For AlCo2Si2 (P-3m1), the question is which thickness of a film with (0001) faces brings the mean nearest-neighbour distance to 2.3452 Å within 0.0020 Å. Calculations with PBE in CP2K 2026.2 were used to find out. It should be said that runs could only be carried out at 4.6, 9.3, 13.9 and 18.5 Å, and no intermediate settings were considered.

A first run was made at 9.3 Å, and the result is 2.3197 Å. Since this is too low and a single run gives no direction, a second run followed at 18.5 Å, giving 2.3089 Å. The value moved away from the target, so 4.6 Å, on the opposite side, was tried next and gives 2.3464 Å. This is within the tolerance, so the search ended here.